At which biaxial strain in the (0001) plane does the density of ZnSe (wurtzite) reach 5.26 g/cm³, within 0.01 g/cm³? This is answered here by calculations with PET-MAD-S 1.6 in UPET. For this question, results exist at -1, 0, +1 and +2 % only.

Run one is made at +2 %. It gives 5.11 g/cm³.

Because stretching a crystal usually lowers its density, a result that is too low tells us which side to search on. The next run uses 0 % and gives 5.26 g/cm³. This is within the tolerance, so the search ends here.